Of 14 crystals with the half-Heusler structure that contain silicon, we looked for one with a Grüneisen parameter of 1.071 to within 0.030, calculating the Grüneisen parameter with PET-OMAD-S in UPET for one candidate at a time. Each candidate's Debye temperature, taken from earlier calculations, is given in the table.

\begin{tabular}{lr}
\hline
candidate & elastic Debye temperature (K) \\
\hline
LiGaSi & 446 \\
NbRuSi & 296 \\
RuWSi & 321 \\
HfPdSi & 302 \\
PdPtSi & 250 \\
NiSiGe & 347 \\
ScAuSi & 298 \\
LiAlSi & 642 \\
TiPtSi & 360 \\
HfNiSi & 395 \\
ZrPtSi & 316 \\
HfPtSi & 281 \\
VCoSi & 588 \\
TiNiSi & 583 \\
\hline
\end{tabular}

Among crystals with the half-Heusler structure that contain silicon, earlier results had shown that the Grüneisen parameter was mostly smaller where the Debye temperature was higher. We used this to pick candidates.

1. The first candidate was LiGaSi, with a Grüneisen parameter of 1.286.
2. To bring the value down, we picked TiNiSi, with a higher Debye temperature of 583 K, and obtained 1.368.
3. The step to TiNiSi led away from the target, against expectation, so the Debye temperature did not tell the whole story. The search continued. Since the result was too high, we chose LiAlSi, with a higher Debye temperature of 642 K. It gave 1.059.

It met the target of 1.071, so no further crystals were examined.